The question now is which of 9 crystals of space group P6/mmm has a density of 4.8 g/cm³, to within 0.4 g/cm³. I calculate the density with RPBE in VASP, one candidate at a time. The table below lists the mean atomic mass of each candidate, which is already known.

| candidate | mean atomic mass (u) |
|---|---|
| LuYIr6B4 | 121.7 |
| SrSi2 | 47.9 |
| ZrB2 | 37.6 |
| TiB2 | 23.2 |
| CaAl9Pt2 | 56.1 |
| ScNi5 | 56.4 |
| HfB2 | 66.7 |
| YPt5 | 177.4 |
| SrB2 | 36.4 |

Earlier results for crystals of space group P6/mmm show that those with a higher mean atomic mass mostly have a higher density. I use this to guide my choice.

To begin, I calculate HfB2 and obtain a density of 11.0 g/cm³. That is too high, so I turn to a crystal with a lower mean atomic mass: TiB2, at 23.2 u. It gives 4.4 g/cm³. That meets the target 4.8 g/cm³ within the tolerance, so the search ends with this crystal.